### Matching a set effective hole mass within crystals of space group R3m

To find which of 16 crystals of space group R3m reaches an effective hole mass of 0.831 mₑ within 0.040 mₑ, the effective hole mass is calculated for one candidate after another with LAK in VASP. Before these calculations, all structures were relaxed with PBE.

The table lists the band gap of every candidate, taken from earlier calculations.

| candidate | band gap (eV) |
|---|---|
| Mg2Zn5CdS8 | 2.637 |
| Mg2ZnCdO4 | 2.139 |
| ZnPbTeSe | 0.939 |
| Al2In2AsP3 | 2.086 |
| CdPbTeSe | 0.582 |
| Al5AsP4 | 2.034 |
| Y2Sc2InN5 | 1.207 |
| Ga4InAs5 | 0.551 |
| Y2Sc4AlN7 | 0.664 |
| Ga4InN5 | 1.200 |
| CsRbCl2O6 | 5.918 |
| HgPbTeSe | 0.378 |
| Mg2Zn5CdTe8 | 1.636 |
| Al4InN5 | 1.948 |
| Cu4SnAs10 | 0.318 |
| AlB3N4 | 3.882 |

Earlier results for crystals of space group R3m show that those with a larger band gap mostly have a larger effective hole mass. This guides the choice.

1. The first candidate is Y2Sc4AlN7, with a calculated effective hole mass of 0.436 mₑ.
2. Since the value is below the target, a candidate with a larger band gap follows: Y2Sc2InN5, at 1.207 eV. Result: 0.461 mₑ.
3. The value is below the target, so Mg2Zn5CdTe8 comes next. Its band gap, 1.636 eV, is larger, and its result is 0.425 mₑ.
4. Against expectation, Mg2Zn5CdTe8 moved the result away from the target. The band gap is a rough guide only. To bring the value up, Mg2ZnCdO4 is taken next, with a larger band gap of 2.139 eV. It gives 1.238 mₑ.
5. From the last two points, a linear estimate points to a band gap of roughly 1.887 eV. Al4InN5, with 1.948 eV, is the nearest candidate left. Its result is 0.804 mₑ.

It matches the target of 0.831 mₑ. Search complete after five runs.